### Matching a target volume per atom in ZrAg2WS4 (P3m1) by varying the pressure

The task is set for ZrAg2WS4 (P3m1). At which pressure does its volume per atom come to 17.969 Å³, within 0.030 Å³? Calculations with PET-OMat-S+D3(BJ) in UPET 0.3.1 are used to answer this. Only the settings 0, 0.5, 1 and 1.5 GPa are available for runs.

First, 0 GPa is tried. It gives 18.489 Å³.

0.5 GPa is chosen next. The reason is that the current value is too high and pressure lowers the volume per atom. The run at 0.5 GPa gives 18.349 Å³.

The last two runs are joined by a straight line. It meets the target at about 1.86 GPa. At 1.5 GPa, the nearest setting, 17.989 Å³ is found.

With this, the tolerance is met after three runs. No further runs are made.

The following table shows all runs described so far. Earlier runs are placed first.

| pressure (GPa) | volume per atom (Å³) |
|---|---|
| 0 | 18.489 |
| 0.5 | 18.349 |
| 1.5 | 17.989 |